Calculations with MEAM in LAMMPS 22 Jul 2025 are used to find a suitable biaxial strain in the (111) plane for TiN (rock salt). The target is a mean nearest-neighbour distance of 2.121 Å. The tolerance is 0.001 Å. The available settings are limited to 0, +0.8, +1.6 and +2.4 %.

Run one uses +0.8 %. It yields 2.128 Å. The value so far is too high. Since stretching a crystal usually moves its atoms apart, the next setting is taken from the side this points to. That setting is 0 %. It gives 2.121 Å. This meets the tolerance. The workflow ends the search.